### The lattice parameter a of Cu3SbS4 (I-42m) as a function of the share of S replaced by Te

The question is at which share of S replaced by Te the lattice parameter a of Cu3SbS4 (I-42m) reaches 7.847 Å, within 0.050 Å. Calculations with r2SCAN in VASP provide the answer. Calculations are available only at 0, 25, 50, 75 and 100 %, so the search is confined to these settings.

A first run at 0 % produces 7.591 Å. With the first run placed at one end of the range of settings and its result too low, the remaining candidates all lay on one side, and the following run, at 50 %, gave 8.093 Å. According to a linear estimate from the last two runs, the target lies near 25 %. At 25 %, the nearest setting available, the calculation yields 7.874 Å. That result falls within the tolerance, which brought the search to an end.